### Finding the strain along [0001] under uniaxial stress at which Si3N4 (P6_3/m) reaches a target minimum direct gap

The aim of this numerical experiment is to find the strain along [0001] under uniaxial stress at which the minimum direct gap of Si3N4 (P6_3/m) reaches 5.50 eV, within 0.03 eV, using r2SCAN calculations in the unnamed plane-wave code. Runs are available at -2, -1, 0, +1 and +2 % and at no other setting.

At 0 %, the starting point of the search, the result is 5.20 eV. The first value is below the target, and to learn which direction to take, we perform a second run at −1 %, where the result is 5.35 eV. From a straight line through the last two points, the target should lie at about −2.0 %. The closest setting that can be used is −2 %, which yields 5.50 eV. That is close enough to the target, so the search stops at this point, having taken three runs.